# Finding the strain along [010] under uniaxial stress that gives Al3InN4 (Cm) a wanted minimum direct gap

The task: find the strain along [010] under uniaxial stress at which Al3InN4 (Cm) has a minimum direct gap of 2.455 eV, to within 0.007 eV. Each run is a vdW-DF-C09 calculation in SIESTA. The structures used here come from an earlier relaxation with r2SCAN, a different method. The choice is limited to -1.5, -0.75, 0, +0.75 and +1.5 %, the only settings at which runs can be made.

The first run, at 0 %, gives 2.393 eV.

We are too low, and a single run says nothing about the direction. So we also run at +1.5 %, which gives 2.452 eV.

This is within the tolerance, so the search stops here.